We want to find the biaxial strain in the (010) plane at which Ta2W3 (Fmmm) has a volume per atom of 16.701 Å³, give or take 0.030 Å³. To get there we run PBEsol calculations in VASP. The list of possible settings is short: -1.2, 0, +1.2 and +2.4 %. Nothing outside that list can be run.

We begin at 0 %, which gives 16.347 Å³. Here the physics tells us where to go: stretching a crystal usually gives it more volume. Our value is too low, so we step to +2.4 % and get 16.709 Å³. That is within the tolerance of the target, so the search ends here. Between the runs, we can interpolate: exactly 16.701 Å³ would come at about +2.35 %.